Searching films with (11-20) faces for a crystal with the electron affinity I need

Out of 9 films with (11-20) faces, which one has an electron affinity of 4.366 eV within 0.050 eV? Candidates are calculated one at a time with HSE06@PBE in GPAW to answer this. The geometries used here come from an earlier relaxation with PBEsol.

Here are the values of band gap for the candidates, all from earlier calculations:

```
candidate       crystal structure             film  band gap (eV)
BN(11-20)                wurtzite            3.8 Å          3.563
AlBP2(11-20)                 P3m1           13.9 Å          1.171
BaCaS2(11-20)                R-3m            4.2 Å          3.624
GaIn2P3(11-20)               P3m1            4.1 Å          2.480
Ga2AsP(11-20)                P3m1            9.8 Å          1.970
SiGe2(11-20)                 P3m1  7.9 Å, H-capped          1.835
Si2Ge(11-20)                 P3m1  3.9 Å, H-capped          2.841
ZnSiN2(11-20)                 R3m            6.1 Å          2.833
GaInN2(11-20)                P3m1            6.7 Å          1.776
```

For films with (11-20) faces, earlier results show that the electron affinity is mostly smaller where the band gap is larger, so the search follows that trend. Starting with GaIn2P3(11-20), the calculation gives 3.394 eV. The result is too low, so a crystal whose band gap is smaller comes next. That is GaInN2(11-20) (1.776 eV), which gives 4.394 eV. This is the crystal we were looking for, so the search stops here.